Which of the crystals of three elements has the wanted effective hole mass

Goal: find, among 8 crystals of three elements, a crystal whose effective hole mass is 0.37 mₑ within 0.04 mₑ. Calculations use r2SCAN+D3(BJ) in VASP, one candidate at a time. The geometries used here come from an earlier relaxation with PBEsol. Previous calculations give these band gaps for the candidates.

<table>
<tr><th>candidate</th><th>band gap (eV)</th></tr>
<tr><td>Li2AgCl3 (Immm)</td><td>3.2</td></tr>
<tr><td>Mg3Te2S (P-3m1)</td><td>1.0</td></tr>
<tr><td>Al5Sb4As (R3m)</td><td>0.8</td></tr>
<tr><td>AlGa4Sb5 (I-4)</td><td>0.8</td></tr>
<tr><td>GaInN2 (Cm)</td><td>0.8</td></tr>
<tr><td>Al3Sb2As (I-4m2)</td><td>1.3</td></tr>
<tr><td>Li4SnO4 (Cmcm)</td><td>3.3</td></tr>
<tr><td>Ge2Se3S (C2)</td><td>1.8</td></tr>
</table>

Among crystals of three elements, a larger band gap has mostly gone with a larger effective hole mass in earlier results, so the choice is made with that in mind. The search starts with Al5Sb4As, whose effective hole mass comes out at 0.22 mₑ. Below target, so the next pick is Mg3Te2S, whose band gap, 1.0 eV, is larger. Result: 0.37 mₑ. Close enough to 0.37 mₑ. This crystal is the one, found after two runs.